For TaC (rock salt), the aim is a maximum zone-centre phonon frequency without LO shift of 570.9 cm⁻¹, within 2.0 cm⁻¹, and the quantity to be varied is the pressure. The calculations were carried out at the PBE level in Quantum ESPRESSO 7.5. Calculations are, however, available only at 0, 2.5, 5, 7.5 and 10 GPa, so the answer must be drawn from these settings alone.

A first calculation at 0 GPa produces 539.6 cm⁻¹. 5 GPa is taken next, because the first run, made at the outermost setting, returned a value that was too low and so left only one direction open. The value at 5 GPa is 556.0 cm⁻¹. Taking the last two results to lie on a straight line gives an estimate of about 9.5 GPa, and the run is made at the nearest available setting, 10 GPa. It gives 571.3 cm⁻¹. This agrees with the target of 570.9 cm⁻¹ to within the tolerance, and the search ends after three runs.